A search is made among 14 crystals of space group P6_3cm for a band gap on the k-point mesh of 0.74 eV, within 0.08 eV. One candidate at a time is calculated, with r2SCAN in VASP. A separate PBE+U relaxation preceded these calculations. Zero stands for any gap under 0.1 eV. Known in advance for all candidates is the mean atomic mass, given in the following table.

```
candidate   mean atomic mass (u)
Li5CrAg3O6                    34
Na8MnO6                       22
LuSc2Mn3O9                    38
Na2Li6CrO6                    16
Na2Li6MnO6                    16
CrCu8O6                       44
Sc2V3InO9                     33
Cs2Rb6VO6                     62
La2YCr3O9                     44
LuMnO3                        56
Na3Li5CrO6                    17
La2LuCr3O9                    50
VAg8O6                        67
Mn3Cr2InO9                    35
```

Previous results for crystals of space group P6_3cm indicate that a higher mean atomic mass mostly comes with a smaller band gap on the k-point mesh. Candidates were chosen with this in mind.

The search starts with Sc2V3InO9, for which a band gap on the k-point mesh of 0.39 eV is obtained. The value lies below the target. A lower mean atomic mass is therefore sought, and Na8MnO6, at 22 u, gives 0.72 eV. This crystal meets the target. The search was completed in two runs.